For Si2GeSn (P-4m2), the question is which biaxial strain in the (001) plane gives an in-plane stress of -1.225 GPa within 0.200 GPa. Each run is a PET-MAD-S 1.6 calculation in UPET. The entries for this crystal cover -2, -1, +1 and +2 % and no other settings.

Starting at +1 %, the run gives 1.007 GPa. The current result is too high, and more stretching needs more tensile stress. The search therefore moves to -1 %. This gives -1.092 GPa. With this run the target of -1.225 GPa is reached within the tolerance, after two runs in all.